For TiMoN2 (P-6m2), the pressure is varied until the lattice parameter c comes to 5.4957 Å within 0.0020 Å. Method: PBEsol, program: SIESTA. The available settings are limited to 0, 3, 6 and 9 GPa.

Run 1, at 0 GPa: 5.5361 Å. Result so far: too high. It is known that pressure usually shortens the lattice parameters. Accordingly, 3 GPa was run next and gave 5.5205 Å.

By a straight line through the two latest results, the target lies at about 7.8 GPa. The run at 9 GPa, nearest to it, gives 5.4948 Å. This meets the target of 5.4957 Å within the tolerance. No further runs were made.

The runs described above are tabulated below in order of execution.

| pressure (GPa) | c (Å) |
|---|---|
| 0 | 5.5361 |
| 3 | 5.5205 |
| 9 | 5.4948 |